# Looking through crystals of four elements for a given net spin moment per atom

Using LDA in GPAW 26.7.0, we calculate the net spin moment per atom of 10 crystals of four elements one by one until a value of 0.10 μB, within 0.01 μB, is found. These calculations start from structures relaxed with PBE+D3(BJ), not with the method used for the properties themselves. We begin from the density of states near the Fermi level of the candidates, taken from earlier calculations and given in the table that follows.

| candidate | DOS within 0.2 eV of the Fermi level (states/eV per atom) |
|---|---|
| VSn2Se4S2 (Cm) | 0.569 |
| HfVSe2S2 (P-3m1) | 0.411 |
| VWSeS3 (P3m1) | 0.535 |
| VRhGe2Te6 (R3) | 0.473 |
| TiVSe2S2 (P2/m) | 0.623 |
| TaReSe3S (P3m1) | 0.762 |
| TiReTe2S2 (P-6m2) | 0.845 |
| ScVTe2Se2 (P-6m2) | 0.696 |
| ZrHfVTe6 (P3m1) | 0.500 |
| ZrReTe2S2 (P-6m2) | 0.853 |

We know from earlier results that, within crystals of four elements, a higher density of states near the Fermi level usually comes with a smaller net spin moment per atom, and we let this guide the choice. The first candidate is HfVSe2S2. Its net spin moment per atom is 0.18 μB. We are above the target, so a crystal with a higher density of states near the Fermi level comes next. For VSn2Se4S2, with 0.569 states/eV per atom, the value is 0.09 μB. The result agrees with the target within the tolerance, so the search ends with this crystal.